This section determines the uniaxial strain along z at which the minimum direct gap of MgS (rock salt) equals 4.04 eV to within 0.03 eV, using LDA calculations in the unnamed plane-wave code. The set of settings at which runs are possible is limited to -3, -2, -1.5, -1, -0.5, 0, +1, +1.5, +2.5 and +3 %.

At -0.5 %, the first calculation yields 3.86 eV. This is too low, and a single run does not show in which direction to move. A second run is therefore made at -1.5 %, giving 3.93 eV.

A linear estimate from the last two runs gives about -3.07 %. Since -3 % is the nearest available setting, it is used next, yielding 4.03 eV. This value meets the target of 4.04 eV within the tolerance, and no further run is needed.